Which of these 13 crystals of space group Imm2 has a volume per atom of 8.5 Å³, to within 0.7 Å³? We work through them one at a time with r2SCAN in VASP 6.6.1. The candidates and their known mean atomic mass are listed in the table below.

```
candidate	mean atomic mass (u)
Ti2Mo2CN3	42.7
Cd2SiH2O5	33.5
Hf2Ti2MoN5	61.9
AlGa2In2P5	55.1
Hf2Ti3C2N3	56.7
Cd4HgTe5	128.8
ScGaCu2O4	38.2
B5As2N3	24.6
Al4GaAs3P2	46.4
Hf2Ti2NbC5	60.6
Sc2GeTe3Se	89.2
LaScAl2O6	33.4
TiWSi2O8	34.7
```

For crystals of space group Imm2, earlier results show a volume per atom that is mostly larger where the mean atomic mass is higher. We let this guide which candidate to try.

First up is Sc2GeTe3Se, with a result of 28.0 Å³.

Too high. The next candidate is LaScAl2O6, with a lower mean atomic mass of 33.4 u, and it gives 10.3 Å³.

Drawing a straight line through the last two points, we expect the target near a mean atomic mass of 27.7 u. So we take B5As2N3 (24.6 u) and get 8.7 Å³.

This is within the tolerance, so the search ends with this crystal after three runs.